The question is which of 14 crystals that contain calcium has a maximum lasting d-shell moment of 3.3 μB, to within 0.2 μB. Candidates are calculated one after the other with PBEsol+DMFT in w2dynamics. Before these calculations, all structures had been relaxed with r2SCAN. The calculations assume a paramagnet at 600 K. Earlier calculations give the maximum instantaneous d-shell moment of each candidate. The values are listed below.

| candidate | structure | max. instantaneous moment of a d shell (μB) |
|---|---|---|
| Sr2CaRuO6 | I4/m | 2.1 |
| Ca2CuO3 | Immm | 0.9 |
| CaFeSbF | P4/nmm | 3.3 |
| SrCaNi8Sn4 | I422 | 1.0 |
| CaCrO2 | P4/mmm | 3.8 |
| Ca2Ti2O5 | P4/mmm | 1.3 |
| CaRu2O6 | P-31m | 1.9 |
| Ca2Cr2O5 | P4/mmm | 3.0 |
| Ca3HfMoO7 | I4mm | 1.9 |
| CaMnO2 | Pmmm | 4.9 |
| CaFeBrO2 | C2/m | 4.7 |
| CaYFe2O5 | P4/mmm | 4.2 |
| CaNi2Ge2 | I4/mmm | 1.0 |
| Ba3CaRu2Se9 | P-3m1 | 1.5 |

Among crystals that contain calcium, the maximum instantaneous d-shell moment and the maximum lasting d-shell moment mostly rise together, according to earlier results. The search uses this relation.

The calculation begins with Ca2Ti2O5 and yields 0.1 μB. The result is below the target. Moving to a larger maximum instantaneous d-shell moment leads to CaCrO2, whose maximum instantaneous d-shell moment is 3.8 μB. The calculation gives 3.8 μB. A straight line through the last two results puts the target at a maximum instantaneous d-shell moment of about 3.5 μB. Of the remaining candidates, CaFeSbF comes nearest, with 3.3 μB. It gives 3.2 μB. With this result the sought crystal is found. The search is complete.